### C (diamond): choice of pressure for a target mean nearest-neighbour distance

At what pressure does the mean nearest-neighbour distance of C (diamond) reach 1.5392 Å, within 0.0007 Å? Calculations with PBE+D3(BJ) in CP2K 2026.2 answer this. The choice of setting is limited to 0, 3, 6, 9 and 12 GPa.

The first run, at 0 GPa, gives 1.5426 Å.

The value so far is too high. It is known that pressure usually brings the atoms closer together. The next setting is therefore 6 GPa. It gives 1.5357 Å.

The last two points, joined by a straight line, meet the target at about 3.0 GPa. The closest setting on offer is 3 GPa. There the value is 1.5391 Å.

That is within the allowed distance from 1.5392 Å. The search is complete.

The complete set of runs is tabulated here in sequence.

```
pressure (GPa)  mean nearest-neighbour distance (Å)
0                                            1.5426
6                                            1.5357
3                                            1.5391
```